Our task is to find a crystal. It should have a minimum direct gap of 0.53 eV, within 0.10 eV. The candidates are 14 crystals that contain rubidium, and we calculate them one by one with LAK in VASP. The structures used here were not relaxed with the same method. They were relaxed beforehand with PBEsol. Before starting, look at the mean atomic mass. The table gives it for all candidates.

| candidate | structure | mean atomic mass (u) |
|---|---|---|
| RbTlO2 | R-3m | 80.46 |
| Rb2Ge2I3Br3 | Cm | 93.66 |
| RbCuO | I4/mmm | 55.00 |
| Rb4HfPtBr12 | P-3m1 | 93.02 |
| Rb2TeBr3Cl3 | R3m | 71.62 |
| RbLaMg4As4 | P2/m | 62.13 |
| RbKI2O8 | R-3m | 42.20 |
| Rb2SrSnIBr5 | Pmmm | 90.37 |
| Rb2IBrO6 | Cm | 47.37 |
| CsRbZrF6 | P3m1 | 47.07 |
| Rb2PbO3 | Cmcm | 71.02 |
| Rb2GeSe3 | C2/m | 80.08 |
| RbYTeO | Pmm2 | 79.49 |
| CsRbPb2I6 | P4/mmm | 139.42 |

For crystals that contain rubidium, a higher mean atomic mass mostly goes with a smaller minimum direct gap. Earlier results show this. It helps us pick the next candidate.

The first candidate is Rb2PbO3. Its minimum direct gap comes out as 1.84 eV. This result is too high. So we pick a crystal with a higher mean atomic mass. We choose Rb2SrSnIBr5, whose mean atomic mass is 90.37 u. It gives 1.58 eV. The result is above what we want. We turn to Rb2Ge2I3Br3, which has a higher mean atomic mass of 93.66 u. Its calculation gives 0.46 eV. So this crystal matches the target of 0.53 eV. We can stop the search now.